The search covers 12 crystals of space group Imma that contain oxygen and seeks a band gap of 1.7 eV, within 0.2 eV. Each step is one HSE06@PBE calculation in GPAW. Structures had been relaxed with r2SCAN before these calculations.

Already known for every candidate is its mean atomic mass:

\begin{tabular}{lr}
\hline
candidate & mean atomic mass (u) \\
\hline
ZnAlGaO4 & 32 \\
LiWBiO6 & 55 \\
BaPbO3 & 79 \\
MgAlGaO4 & 26 \\
LaYZr2O7 & 47 \\
YAlO3 & 33 \\
LiMoBiO6 & 45 \\
LiTaTeO6 & 46 \\
LiBiTeO6 & 49 \\
LiWSbO6 & 45 \\
Cd2SnO4 & 58 \\
Zn2SnO4 & 45 \\
\hline
\end{tabular}

Earlier results for crystals of space group Imma that contain oxygen show that those with a higher mean atomic mass mostly have a smaller band gap. This guides the choice.

1. The first candidate is LiWBiO6. Its band gap comes out as 2.8 eV.
2. To lower the result, the next crystal has a higher mean atomic mass: Cd2SnO4, 58 u, giving 1.8 eV.

This is the crystal sought, and the search stops here after two runs.